A search is made among 12 crystals that contain tantalum for a density of states near the Fermi level of 0.83 states/eV per atom, within 0.02 states/eV per atom. One candidate at a time is calculated, with vdW-DF in SIESTA 5.4.2. A separate r2SCAN relaxation preceded these calculations.

For guidance, the already known mean atomic mass of every candidate is tabulated below.

```
candidate         mean atomic mass (u)
TaNbMoC3 (P3m1)                   67.6
Ta3Nb2C5 (C2/m)                   78.9
TiTaNbC3 (P3m1)                   59.6
TaRuN (P4/nmm)                    98.7
TaSiC2 (Pmm2)                     58.3
TaNb2N3 (P-3m1)                   68.1
TaNbVC3 (P3m1)                    60.1
TaNbN2 (Pmma)                     75.5
Ta3AgPtW3 (Pmmm)                 174.7
Ta2Ag (Cmmm)                     156.6
TaIr2Mo5 (P-4m2)                 130.6
HfTaNbC3 (P3m1)                   81.4
```

Previous results for crystals that contain tantalum indicate that a higher mean atomic mass mostly comes with a higher density of states near the Fermi level. Candidates were chosen with this in mind.

TaNbN2 is calculated first. Its density of states near the Fermi level comes out as 0.18 states/eV per atom. Too low. Next comes Ta3AgPtW3, whose mean atomic mass is higher (174.7 u). Result: 0.82 states/eV per atom. This crystal is the one sought, and the search ends.